## Matching a target longitudinal speed of sound within crystals that contain aluminium

Among 11 crystals that contain aluminium, we look for a longitudinal speed of sound of 5.1 km/s within 0.2 km/s, running MACE-MPA-0 calculations in MACE 0.3.16 for one candidate at a time. Earlier calculations provide the mean nearest-neighbour distance of each candidate, listed below.

| candidate | structure | mean nearest-neighbour distance (Å) |
|---|---|---|
| Al4GaCuO8 | F-43m | 1.91 |
| CrAl5 | P6_322 | 2.71 |
| LaNbAlPbO6 | F-43m | 2.10 |
| Sc2AlIn2N5 | R3m | 2.23 |
| ScAl2Ga5O12 | R3 | 1.93 |
| Al4CoNiPt2 | Pm | 2.47 |
| Al3InSe6 | Cm | 2.46 |
| AlInSn2O6 | R3 | 2.02 |
| AlGaBSb3 | C222_1 | 2.45 |
| AlNiWMo | F-43m | 2.63 |
| ScAlSi2O7 | C2 | 1.71 |

For crystals that contain aluminium, earlier results show that the longitudinal speed of sound mostly falls as the mean nearest-neighbour distance rises, with a larger mean nearest-neighbour distance giving a lower longitudinal speed of sound. This steers the search.

The first candidate is AlNiWMo, and its longitudinal speed of sound comes out at 4.8 km/s. Too low. We therefore turn to Al4CoNiPt2, whose mean nearest-neighbour distance is smaller at 2.47 Å, and obtain 5.2 km/s. The result identifies this crystal as the one sought, which completes the search.